Search among crystals of space group P-6 that contain germanium for a given density

Target: a density of 16.64 g/cm³, within 0.50 g/cm³, among 12 crystals of space group P-6 that contain germanium. Each candidate is calculated in turn with PET-MAD-S 1.6 in UPET. The table lists the known mean atomic mass of every candidate.

| candidate | mean atomic mass (u) |
|---|---|
| Hf3Rh3SiGe2 | 113.06 |
| Ge3Sn3P5N3 | 55.07 |
| Ga2Pt6Ge | 153.62 |
| SrZrZn6Ge3 | 71.73 |
| Ge3Sn3P8 | 58.70 |
| Pt6Si2Ge | 144.36 |
| GaPt6SiGe | 148.99 |
| Pd6Si2Ge | 85.26 |
| SrTiZn6Ge3 | 67.79 |
| SrHfZn6Ge3 | 79.66 |
| Ge3Sn3P6N2 | 56.28 |
| Ge3Sn3N8 | 49.01 |

In crystals of space group P-6 that contain germanium, earlier results link a higher mean atomic mass mostly to a higher density. This trend guides which candidate comes next.

Ge3Sn3N8 comes first and gives 5.68 g/cm³. Since the value falls short of the target, Pt6Si2Ge follows, with a higher mean atomic mass (144.36 u) and a result of 16.09 g/cm³. A straight line through the last two points meets the target at a mean atomic mass of about 149.40 u, so GaPt6SiGe (148.99 u) is next. It gives 16.40 g/cm³. With the target of 16.64 g/cm³ met within tolerance, this crystal ends the search. In total, three runs were made.